**Search over biaxial strain in the (001) plane for a chosen volume per atom of SrZrO3 (Cmcm)**

The volume per atom of SrZrO3 (Cmcm) was to be brought to 14.02 Å³, within 0.02 Å³, by choosing the biaxial strain in the (001) plane. Each run used CHGNet 0.3.0 in the chgnet package. Runs were possible only at -2.25, -1.5, -0.75 and 0 %.

At 0 %, the first run gave 14.39 Å³. It is known that stretching a crystal usually gives it more volume. Because the current value was too high, -0.75 % was chosen next. It gave 14.27 Å³. A linear estimate from the last two runs put the target near -2.31 %. The run at -2.25 %, the closest setting available, gave 14.02 Å³. The result fell inside the tolerance, so no further runs were made. The search took three runs.